**What share of Co replaced by Ir gives GaCo (CsCl type) the longitudinal speed of sound we want?**

At which share of Co replaced by Ir does the longitudinal speed of sound of GaCo (CsCl type) reach 4.597 km/s, give or take 0.010 km/s? Calculations with PBEsol in VASP can answer that. Only 0, 50, 75 and 100 % are available as settings for the runs.

A first calculation at 100 % yields 4.560 km/s.

The opening run sat at one end of the range of settings, and its value was too low. With only one direction left to explore, we move to 50 %, which produces 4.859 km/s.

The target sits between what 50 % and 100 % gave, so the next run goes in between, at 75 %, and yields 4.619 km/s.

Neither 75 % nor 100 % works. These neighbouring settings give results on either side of the target of 4.597 km/s, but both fall outside the tolerance. The best we can do is 75 %, which gives 4.619 km/s, while a straight line between the two results crosses the target at about 84 %.

For reference, here are all the runs, in the order they were carried out.

| share replaced (%) | longitudinal speed of sound (km/s) |
|---|---|
| 100 | 4.560 |
| 50 | 4.859 |
| 75 | 4.619 |